In this exercise we ask at which pressure the volume per atom of BaHgPbSe3 (P-6) reaches 31.715 Å³, within 0.500 Å³. We answer the question with PBE calculations in GPAW 26.7.0. The set of possible settings is fixed: runs can be made at 0, 2, 4 and 8 GPa, but not at any other value.

As a starting point we take 4 GPa, and the result is 30.571 Å³. Our current result is too low, and we know that pressure lowers the volume per atom. This tells us which side of the range to search, and the next run, with 0 GPa, gives 42.555 Å³.

Since the results at 0 GPa and 4 GPa bracket the target, the next run is at 2 GPa, in between, and gives 31.930 Å³. This result is within the tolerance, which completes the search. For an exact value of 31.715 Å³, interpolation between the runs gives a setting of about 2.32 GPa.